The target is a pressure of 8 GPa for SrTiO3 (cubic perovskite), within 1 GPa. The setting to vary is the isotropic strain. Each run uses PBEsol in the unnamed plane-wave code. The available settings are -3, -2.4, -1.2 and -0.6 %. No others can be used.

The search begins at -0.6 %. This gives 3 GPa.

The value so far is too low. We know that compressing the lattice raises the pressure. The next setting is therefore -2.4 %. It gives 16 GPa.

The linear estimate from the last two runs is about -1.29 %. We run the nearest setting, -1.2 %. The result is 7 GPa.

This is within the tolerance. The search ends.